Aim: a crystal among 12 crystals of space group Amm2 with a longitudinal speed of sound of 9.4 km/s, within 0.2 km/s. Method: PET-OMAD-S+D3(BJ) in UPET, one candidate at a time. For each candidate the volume per atom is available from earlier calculations and is listed here.

<table>
<tr><th>candidate</th><th>volume per atom (Å³)</th></tr>
<tr><td>MgZnCd2Se4</td><td>25.268</td></tr>
<tr><td>AlGa3SbAs3</td><td>23.384</td></tr>
<tr><td>Zn2Cu4SiGeSe8</td><td>20.354</td></tr>
<tr><td>AlGa3BiAs3</td><td>23.971</td></tr>
<tr><td>In4As3P</td><td>26.671</td></tr>
<tr><td>Ga4As3P</td><td>21.360</td></tr>
<tr><td>Ga4In4As3P5</td><td>22.934</td></tr>
<tr><td>Al8Sb6AsP</td><td>26.186</td></tr>
<tr><td>Al4AsP3</td><td>20.498</td></tr>
<tr><td>Al4As3P</td><td>21.643</td></tr>
<tr><td>Sc2Al3GaN6</td><td>9.334</td></tr>
<tr><td>Al2B2AsP3</td><td>15.819</td></tr>
</table>

In earlier results for crystals of space group Amm2, the ones with a larger volume per atom have mostly shown a lower longitudinal speed of sound. This guides which candidate I try next.

For the first candidate, In4As3P, the result is 4.2 km/s. The last value is too low. I continue with Al2B2AsP3, whose volume per atom of 15.819 Å³ is smaller, and get 7.6 km/s. I estimate with a straight line through the last two results that the target lies at a volume per atom of about 10.074 Å³. The nearest remaining candidate, Sc2Al3GaN6 (9.334 Å³), gives 9.9 km/s. After three runs I end the search here. By the results so far and the rule I followed, the volume per atom of the wanted crystal should lie between 9.334 Å³ and 15.819 Å³. None of the remaining candidates has a value in that range. The nearest I came was 9.9 km/s, for Sc2Al3GaN6.